**Adjustment of biaxial strain in the (0001) plane to a target density of states near the Fermi level in CoNiMoSi3 (R3m)**

Calculations with PBE, carried out in SIESTA, are used to find the biaxial strain in the (0001) plane at which CoNiMoSi3 (R3m) has a density of states near the Fermi level of 0.597 states/eV per atom, to within 0.008 states/eV per atom. All calculations use structures relaxed beforehand with PBEsol. At settings other than -0.8, 0, +0.8 and +1.6 %, no runs could be done.

The search begins at 0 %, where the result is 0.656 states/eV per atom. As the value is too high and its dependence on the setting is not yet known, a second calculation is performed at +0.8 %. It yields 0.714 states/eV per atom. Drawing a straight line through the two most recent results gives an estimate of about −0.81 %. At the nearest available setting, −0.8 %, the value is 0.602 states/eV per atom. With this value the tolerance is met, and the search is complete.

The following table records each run in the sequence in which it was made.

```
strain (%),DOS within 0.2 eV of the Fermi level (states/eV per atom)
0,0.656
0.8,0.714
-0.8,0.602
```